Target: a formation energy of -3.313 eV/atom, within 0.100 eV/atom, among 10 crystals that contain barium. Candidates are computed in turn with r2SCAN in GPAW.

The mean atomic mass of each candidate is already known:

| candidate | structure | mean atomic mass (u) |
|---|---|---|
| Ba2ZnWO6 | Fm-3m | 62.0 |
| BaSrHfSnO6 | F-43m | 61.8 |
| BaWO4 | I4_1/a | 64.2 |
| Ba3SrZr2O8 | Amm2 | 57.9 |
| Ba3Al3Si2Ge | R32 | 69.1 |
| Ba2HI2F | P-4m2 | 91.4 |
| BaCaPd4As4 | I4/mmm | 90.3 |
| BaSrScNbO6 | R3 | 45.9 |
| BaMgC2O6 | R-3m | 28.2 |
| BaTi2PbO6 | P4/mmm | 53.6 |

Earlier results for crystals that contain barium show that a higher mean atomic mass mostly goes with a higher formation energy, which guides the choice.

First up is BaSrHfSnO6, at -3.053 eV/atom.

This is too high. The next candidate should have a lower mean atomic mass. Ba3SrZr2O8, at 57.9 u, gives -3.364 eV/atom.

That matches the target of -3.313 eV/atom, so this is the crystal sought, found after two runs.